Using vdW-DF-cx in SIESTA, candidates among 12 crystals that contain germanium are calculated one by one until one has a minimum direct gap within 0.080 eV of 0.661 eV.

The volume per atom of each candidate is known from earlier calculations:

| candidate | structure | volume per atom (Å³) |
|---|---|---|
| GeSnTe2 | Cm | 29.9 |
| Si3Ge | P-4m2 | 21.3 |
| SiGeO4 | P2_1/c | 8.8 |
| Si2GeSn | P-4m2 | 24.8 |
| Zn4Si2GeSnN8 | P1 | 11.5 |
| ZrGeO4 | P-4m2 | 10.7 |
| GeO2 | P4_2/mnm | 9.8 |
| MgGeAs2 | Pna2_1 | 25.7 |
| GeSnO4 | Cmmm | 11.2 |
| Ge6Te3Se2S | C2/m | 24.4 |
| GePbSeS | R3m | 24.5 |
| MgGeO2 | Cmc2_1 | 12.1 |

Since earlier results for crystals that contain germanium mostly pair a larger volume per atom with a smaller minimum direct gap, this trend directs the search. The first candidate is GeO2, with a minimum direct gap of 0.831 eV. Since the value is too high, the search moves to a larger volume per atom. The choice is Zn4Si2GeSnN8 (11.5 Å³), which gives 1.944 eV. This is a step in the wrong direction: Zn4Si2GeSnN8 does not follow the rule of thumb, showing that volume per atom is not the only factor. The search continues. To bring the value down, Ge6Te3Se2S is taken next, since its volume per atom is larger (24.4 Å³). The result is 0.304 eV. Next comes Si3Ge, whose volume per atom of 21.3 Å³ is nearest to 21.6 Å³, where a straight line through the last two results reaches the target. It gives 0.658 eV. That matches the target of 0.661 eV, and the search stops after four runs.